We look for the pressure that brings the lattice parameter c of LaLuAl2O6 (P4/mmm) to 7.3663 Å within 0.0060 Å, using HSE06 in VASP. The set of possible settings consists of 0, 3, 6 and 12 GPa and nothing in between.

The search begins at 3 GPa, which gives 7.3984 Å. We know that pressure usually shortens the lattice parameters. With the current value too high, this points to 6 GPa, which yields 7.3681 Å. We accept this result, since it falls within the tolerance around the target 7.3663 Å. The search ends after two runs.